Matching a wanted lattice parameter b for RuP2 (Pnnm) by adjusting the pressure

Find the pressure for which the lattice parameter b of RuP2 (Pnnm) is 5.7972 Å, to within 0.0040 Å. The lattice parameter b comes from PBEsol calculations in SIESTA. The available settings are 0, 4, 8 and 12 GPa. There are no runs at any other setting.

First run, at 0 GPa: 5.8836 Å. The value so far is too high. Since pressure usually shortens the lattice parameters, the next setting to try is 4 GPa, on the side that this points to. It gives 5.8521 Å. On a straight line through the last two results, the target sits at about 11.0 GPa. At 12 GPa, the nearest setting, we get 5.7964 Å. That is close enough to 5.7972 Å, within the tolerance, so the search ends after three runs.